## Identifying a crystal with a given formation energy among crystals of space group P4/mmm

The task is to find, among 13 crystals of space group P4/mmm, a crystal whose formation energy is -1.2185 eV/atom, within 0.1000 eV/atom. Each candidate is calculated in turn with SevenNet-0 as implemented in SevenNet. Earlier calculations provide the mean nearest-neighbour distance for every candidate. These values are collected below.

\begin{tabular}{lr}
\hline
candidate & mean nearest-neighbour distance (Å) \\
\hline
BaNaZr2O6 & 2.287 \\
CaOsSeO2 & 2.256 \\
Sr2HfTiO6 & 2.155 \\
Ba2TiTaO6 & 2.189 \\
Ti2Ta2NbNi5 & 2.639 \\
CaYSbS & 2.990 \\
MnAl2Ru & 2.586 \\
Al2Pt8Te & 2.715 \\
CaOsTeO2 & 2.339 \\
MnAl2Co & 2.509 \\
Ba2CrHgS4 & 2.566 \\
Ba2NaLaTi4O12 & 2.132 \\
BaHf2SnO6 & 2.254 \\
\hline
\end{tabular}

The choice of the next candidate follows a tendency seen in earlier results for crystals of space group P4/mmm, where a larger mean nearest-neighbour distance mostly goes with a higher formation energy. The search begins with Ba2NaLaTi4O12. Its formation energy is -3.0871 eV/atom. With the result below the target, we continue with Ba2CrHgS4, whose mean nearest-neighbour distance is larger at 2.566 Å. It gives -1.2659 eV/atom. This crystal is therefore the one that was sought, and the search ends after two runs.